The task in this exercise is to find the biaxial strain in the (0001) plane that brings the mean nearest-neighbour distance of Pb2SeS (R-3m) to 3.018 Å, to within 0.001 Å, using PET-MAD-S 1.6 as implemented in UPET 0.3.1. Calculations are available only at the following settings: -1.5, -0.75, 0, +0.75 and +1.5 %.

To start, we try -1.5 %, which gives 3.011 Å. So far the result is too low. We know that stretching a crystal usually moves its atoms apart. Following that, the next run uses -0.75 % and yields 3.017 Å. Since this result is within the tolerance of the target, no further run is needed.